We look for the biaxial strain in the (0001) plane at which ScAl2N3 (P3m1) has a minimum direct gap of 5.073 eV. A result within 0.004 eV of this counts as a match. All runs use PBE0 in VASP. The crystal structures used here were relaxed beforehand with a different method, PBEsol. Before we look for an answer, keep in mind that calculations can only be run at a fixed set of settings, namely -1, 0, +1 and +2 %.

Our first calculation is at +1 %, and the result is 5.021 eV. The value is below the target. With only one result, we do not yet know which direction raises it, so we try -1 % next and get 5.073 eV. This is close enough to the target of 5.073 eV, so the search ends after two runs.